We want the share of Ba replaced by Sr at which Ba2CaMoO6 (Fm-3m) has a mean nearest-neighbour distance of 2.1591 Å, within 0.0005 Å. The calculations for this are done with PBE in VASP. Only the settings 0, 25, 50, 75 and 100 % can be used for the runs, so we have to pick from this list.

At 25 %, the first calculation gives 2.1726 Å. Since the value is too high and we do not yet know which way to go, we add a run at 75 %, which gives 2.1603 Å. Good direction, but not enough. We try 100 %, further on, which gives 2.1590 Å. This result is within the tolerance, and we are done after three runs. Between the runs, the value should pass 2.1591 Å at about 98.1 %, if we interpolate.

For an overview, the following table collects all the runs in the order they were carried out.

```
share replaced (%),mean nearest-neighbour distance (Å)
25,2.1726
75,2.1603
100,2.1590
```